Which of 13 crystals that contain barium has a formation energy of -0.8509 eV/atom, within 0.0800 eV/atom? The formation energy is calculated with PBEsol in VASP, one candidate at a time. Previous calculations have established the volume per atom of all the candidates, which are summarised in the table below.

| candidate | structure | volume per atom (Å³) |
|---|---|---|
| Ba2CoNiTe4 | P4mm | 27.9 |
| BaPCl | I4mm | 30.3 |
| BaSrAl8 | Cmmm | 22.4 |
| BaCuSb | P6_3/mmc | 28.1 |
| Ba2NbSiS6 | P-3m1 | 21.7 |
| BaSr2Sb2 | Cmc2_1 | 38.9 |
| Ba2LaAg5S6 | C2/m | 22.9 |
| BaY2NiO5 | Immm | 13.2 |
| BaNaCeAsO6 | F-43m | 13.4 |
| Ba2SrTeO6 | R-3 | 15.7 |
| Ba2ZrHfSe6 | P-3m1 | 27.3 |
| Ba2CeMoSe6 | P4/mmm | 28.9 |
| BaScNbPbO6 | R3 | 13.6 |

In crystals that contain barium, as earlier calculations show, a larger volume per atom mostly coincides with a higher formation energy. The search takes this tendency as its guide.

The first candidate is Ba2NbSiS6, whose formation energy comes out as -1.3670 eV/atom. Since the value is too low, the next candidate should have a larger volume per atom. Ba2CoNiTe4, with 27.9 Å³, gives -0.8838 eV/atom. With this value close to -0.8509 eV/atom, the search has found its crystal after two runs.